Using PBEsol in Quantum ESPRESSO 7.5, we calculate the maximum zone-centre phonon frequency without LO shift of 12 crystals of two elements one by one until one reaches 727.37 cm⁻¹ within 30.00 cm⁻¹.

The mean atomic mass of each candidate is already known:

| candidate | structure | mean atomic mass (u) |
|---|---|---|
| SnO2 | rutile | 50 |
| Al2O3 | Cmc2_1 | 20 |
| RuSi | CsCl type | 65 |
| BP | zinc blende | 21 |
| BeO | wurtzite | 13 |
| Al2Re | CdI2 type | 80 |
| LiAu3 | Cu3Au type | 149 |
| ZrRu | CsCl type | 96 |
| BaAl2 | cubic Laves | 64 |
| WN | NiAs type | 99 |
| RuTe2 | Pnnm | 119 |
| ZrO2 | Pca2_1 | 41 |

Earlier results for crystals of two elements show that those with a higher mean atomic mass mostly have a lower maximum zone-centre phonon frequency without LO shift. This guides the choice.

We start with BP. Its maximum zone-centre phonon frequency without LO shift comes out as 811.11 cm⁻¹.

Above target. The next candidate, ZrO2, has a higher mean atomic mass of 41 u and gives 712.05 cm⁻¹.

The target of 727.37 cm⁻¹ is met, and the search ends with this crystal.